## Which of the crystals that contain aluminium has the wanted band gap

The target is a band gap of 0.618 eV, within 0.100 eV, and the candidates are 15 crystals that contain aluminium. Calculations with PBE in CP2K 2026.2 are run for one of them at a time. For the structures themselves we relied on a previous relaxation with PBEsol.

Each candidate's mean atomic mass is known in advance. Here they are.

| candidate | mean atomic mass (u) |
|---|---|
| Ti6AlGaC2 (P4/mmm) | 40.79 |
| Al3Ga2InP6 (Pm) | 43.42 |
| AlGa7As8 (P3m1) | 69.65 |
| YScAl2O6 (I-42m) | 28.38 |
| Y6ScAlN8 (P2/m) | 44.84 |
| ScAl2GaN4 (Pm) | 28.08 |
| AlGaInP3 (C222_1) | 50.74 |
| AlCd3Pt3As (Pmm2) | 128.05 |
| Al4NiIr2Ru (R-3m) | 81.52 |
| Al3Pd3PtGe (R3) | 83.49 |
| AlMo2B2 (Cmmm) | 48.10 |
| Al2CdSnSb4 (Cm) | 96.52 |
| AlIn3P4 (R3m) | 61.92 |
| AlNiCu2 (P2/m) | 53.19 |
| CaZrAl2O6 (Imm2) | 28.13 |

Earlier results for crystals that contain aluminium show that those with a higher mean atomic mass mostly have a smaller band gap, and this guides the choice.

For AlCd3Pt3As, the first candidate, the band gap is 0.000 eV. We are below the target, so we move to a lower mean atomic mass and take Al2CdSnSb4 (96.52 u). The result is 0.000 eV. The result falls short of the target. Next comes Al3Pd3PtGe, with a lower mean atomic mass of 83.49 u, and it gives 0.000 eV. Too low. The next candidate, AlGa7As8, has a lower mean atomic mass of 69.65 u and gives 0.551 eV. This crystal satisfies the requirement, and we can stop after four runs.